We search among 16 crystals that contain lead for one with a minimum direct gap of 2.3 eV within 0.1 eV, computing one candidate at a time with PBE0@PBE in GPAW 26.7.0. The structures come from a prior relaxation with r2SCAN. The candidates and their known mean atomic mass are:

| candidate | structure | mean atomic mass (u) |
|---|---|---|
| Al2SnPbO6 | I-42m | 47.59 |
| Cs2PbCl6 | Fm-3m | 76.19 |
| RbPbI2Br | Pmmm | 125.27 |
| CdPbS2 | P3m1 | 95.93 |
| Mg3SnPb2Se6 | C2/m | 89.99 |
| ZrSnPb2Se6 | Cm | 109.82 |
| SrZr2PbO6 | Cmmm | 57.33 |
| HfPbO3 | cubic perovskite | 86.74 |
| Pb2SO5 | C2/m | 65.81 |
| Zr2Pb4Sb2O13 | Imm2 | 69.66 |
| Mg2Pb2Te3Se | Fmm2 | 115.60 |
| Sr2HfPbO6 | Fm-3m | 65.69 |
| Sn2PbTe2Se | P3m1 | 129.80 |
| SrHf2PbO6 | P4/mmm | 74.78 |
| CdPbSeS | Pmm2 | 107.66 |
| BaSr2Hf4PbO12 | I4/mmm | 71.29 |

Among crystals that contain lead, a higher mean atomic mass has mostly gone together with a smaller minimum direct gap in earlier results, and the search makes use of this. For Zr2Pb4Sb2O13, the first candidate, we obtain a minimum direct gap of 4.2 eV. To lower the result, we pick CdPbS2, whose mean atomic mass is higher at 95.93 u. The calculation gives 3.2 eV. A linear estimate from the last two results places the target near a mean atomic mass of 119.57 u. We take Mg2Pb2Te3Se, the closest remaining candidate at 115.60 u, and obtain 2.4 eV. The value meets the target of 2.3 eV within the tolerance, so this crystal is the one we want.